Here the question is which of 14 crystals that contain selenium gives a maximum zone-centre phonon frequency without LO shift of 279.8 cm⁻¹. A deviation of 5.0 cm⁻¹ is allowed. The maximum zone-centre phonon frequency without LO shift is calculated candidate by candidate, using rVV10 in the unnamed plane-wave code.

The volume per atom of every candidate is known from earlier calculations. Here they are.

| candidate | structure | volume per atom (Å³) |
|---|---|---|
| Sc2GeSe4 | R3m | 25.1 |
| BiSb3Te2Se4 | Cm | 30.6 |
| GaInSeS | P-6m2 | 26.5 |
| Sn3TeSe8 | R-3m | 27.8 |
| GeBiSbSe4 | R3m | 27.8 |
| As2Se3 | C2/m | 25.1 |
| BiSeBr | Pnma | 30.7 |
| TiSe2 | R3m | 22.7 |
| In2TeSe | R3m | 33.7 |
| TaWSe4 | P-6m2 | 22.1 |
| CdCoSe2 | P-4m2 | 24.3 |
| PtSnSe4 | P-3m1 | 24.2 |
| BiSbTeSe2 | R3m | 31.0 |
| Mo2SeS3 | P3m1 | 19.0 |

Earlier results cover crystals that contain selenium. In them, the maximum zone-centre phonon frequency without LO shift is mostly lower where the volume per atom is larger. This helps decide which candidate to try.

PtSnSe4 is calculated first. The result is 224.4 cm⁻¹. This lies below the target. A smaller volume per atom should help. Mo2SeS3 is taken next, with a volume per atom of 19.0 Å³. The result is 377.1 cm⁻¹. A linear estimate points to a volume per atom of roughly 22.3 Å³. Of the remaining crystals, TaWSe4 is closest, with 22.1 Å³. The calculation gives 277.8 cm⁻¹. The search ends here. This crystal is the one sought.